## Effective hole mass of crystals of three elements: search for a target value

To find which of 13 crystals of three elements has an effective hole mass of 0.371 mₑ within 0.060 mₑ, candidates are calculated singly with PBE in CP2K. Geometries were taken from a prior relaxation with PBEsol.

Earlier calculations give the band gap for every candidate, as listed below.

| candidate | structure | band gap (eV) |
|---|---|---|
| ScHO2 | Pnma | 4.72 |
| Pb2TeO5 | C2/c | 1.93 |
| PbZrO3 | P4mm | 2.14 |
| Mg2Zn3S5 | R3m | 2.34 |
| Al2PbO4 | Ama2 | 3.96 |
| SnSiO3 | R-3 | 1.78 |
| Hf3SnO8 | Amm2 | 3.04 |
| Sc3TaO7 | C222_1 | 3.45 |
| Ru3OsAs8 | C2/m | 0.53 |
| ZrHf3S8 | Pmm2 | 0.72 |
| Hf3TiO8 | I-42m | 3.41 |
| CsInSe3 | P2_1/c | 1.36 |
| CaGeSe3 | R3c | 0.98 |

The choice among crystals of three elements is guided by earlier results. Within crystals of three elements, a larger band gap mostly comes with a larger effective hole mass.

The search starts with CsInSe3, which gives 1.263 mₑ. This is too high, so a crystal with a smaller band gap is next: Ru3OsAs8, at 0.53 eV. It gives 0.308 mₑ. A linear estimate from the last two results gives a band gap of about 0.58 eV. Of the remaining candidates, ZrHf3S8 (0.72 eV) is closest. It yields 0.369 mₑ. The crystal matches the target of 0.371 mₑ. The search ends after three runs.